### Search over biaxial strain in the (001) plane for a target effective hole mass of HfO2 (rutile)

Runs with PBEsol in CP2K were carried out on HfO2 (rutile) to find the biaxial strain in the (001) plane that gives an effective hole mass of 1.751 mₑ, within 0.008 mₑ. The choice of setting is confined to -0.8, 0, +0.8 and +1.6 %, as runs cannot be performed anywhere else.

A first run was made at 0 %, giving 1.782 mₑ.

The result is too high. Since one run does not show which way to go, a second run was made at +0.8 %, giving 1.833 mₑ.

According to a straight line through the last two points, the target lies at about -0.49 %. A run at the nearest setting, -0.8 %, yielded 1.749 mₑ.

The tolerance is met, so the search is ended here.